For Li6AsP (P-6m2), we seek the biaxial strain in the (10-10) plane giving a volume per atom of 16.657 Å³, with a tolerance of 0.060 Å³, from PBE calculations carried out in ABINIT 10.8.3. Calculations are available only at 0, +1.5, +3 and +4.5 %.

At 0 %, the first calculation yields 15.390 Å³. It is known that stretching a crystal usually gives it more volume. As the result was too low, the search moved to +3 % and obtained 16.209 Å³.

A straight line through the last two runs reaches the target at about +4.6 %. The nearest available setting, +4.5 %, gives 16.628 Å³. The target of 16.657 Å³ is thus met within the tolerance, and the search stops here.